Sought here is the thickness of a film with (10-10) faces at which LiCl (wurtzite) attains a minimum direct gap of 5.502 eV, within 0.010 eV, as calculated with LDA in Quantum ESPRESSO. With PBE, the crystal structures had been relaxed prior to the calculations reported here. Only the following settings are available for the runs: 3.4, 6.8, 10.2 and 13.6 Å.

The first run, at 6.8 Å, gives 5.611 eV.

This is above the target, and one run does not show which way to go, so a second run is made at 10.2 Å. It gives 5.499 eV.

Since the result falls within the tolerance of the target, the search ends.